This experiment searches 10 crystals of space group Pm for a minimum direct gap of 2.43 eV, with a tolerance of 0.10 eV. The minimum direct gap of each candidate is obtained separately with PBE in CP2K. Values of volume per atom from earlier calculations are given for all candidates in the table below.

| candidate | volume per atom (Å³) |
|---|---|
| Li6WSiO8 | 11.015 |
| Sn2TeS | 31.204 |
| AlIn3As2P2 | 26.594 |
| Al4SbAs2P | 24.497 |
| Pb2TeS | 33.109 |
| ZnAl2SiN4 | 10.661 |
| Hf3Ge3N8 | 14.711 |
| Ge2SnN4 | 14.215 |
| Ge2TeS | 26.190 |
| ScAl3N4 | 11.548 |

Earlier work on crystals of space group Pm shows that a larger volume per atom is mostly found together with a smaller minimum direct gap, and this is used to direct the search.

Candidate 1: Ge2SnN4. Result: 0.92 eV. Too low. Moving to a smaller volume per atom, the search takes ZnAl2SiN4, whose volume per atom is 10.661 Å³, and obtains 2.40 eV. The result matches the target of 2.43 eV, so this crystal is the one looked for, found after two runs.